Calculations with PBEsol in VASP are used to find the biaxial strain in the (0001) plane at which the maximum zone-centre phonon frequency without LO shift of AlGa2InO6 (R3) comes to 645 cm⁻¹, allowing a deviation of 3 cm⁻¹. Only the settings -2.4, -1.2, 0, +1.2 and +2.4 % are accessible to calculation.

At 0 %, the starting point, the result is 662 cm⁻¹. Being too high, this value calls for a second run, since the direction of change cannot be inferred from one result. At +1.2 % the value is 647 cm⁻¹. This result agrees with the target of 645 cm⁻¹ within the tolerance, and the search ends after two runs.